Calculations with PBEsol in VASP 6.6.1 were used to find the share of Be replaced by Ru giving TiBe (CsCl type) an entropy at 298 K of 23.49 J/(K·mol of atoms), within 0.20 J/(K·mol of atoms). No runs were possible between or beyond the listed settings, which were 25, 50, 75 and 100 %.

The first run, at 75 %, gave 24.76 J/(K·mol of atoms). The value was too high. With only one run, the direction was unknown, so a second run followed at 50 %, giving 23.42 J/(K·mol of atoms).

That met the target of 23.49 J/(K·mol of atoms) within the tolerance, so the search stopped. The runs, interpolated, placed an exact 23.49 J/(K·mol of atoms) near 51.3 %.